Among 10 crystals of space group P6_3mc, we look for one whose density equals 6.18 g/cm³ within 0.20 g/cm³. The unnamed code calculates the density at the PBE+D3(BJ) level for one candidate at a time. The table below lists the known mean atomic mass of each candidate.

```
candidate  mean atomic mass (u)
PtB2                      72.23
SnTe2                    124.64
AgI                      117.39
C                         12.01
ZnS                       48.72
MgS                       28.18
CdF2                      50.14
SiO2                      20.03
SiC                       20.05
SnS2                      60.94
```

The choice draws on earlier results for crystals of space group P6_3mc: where the mean atomic mass is higher, the density is mostly higher as well. The first calculation, for SnTe2, returns a density of 6.79 g/cm³. Above target. Next comes AgI, with a lower mean atomic mass (117.39 u), and the result is 6.27 g/cm³. That value meets the target, which identifies this crystal and ends the search.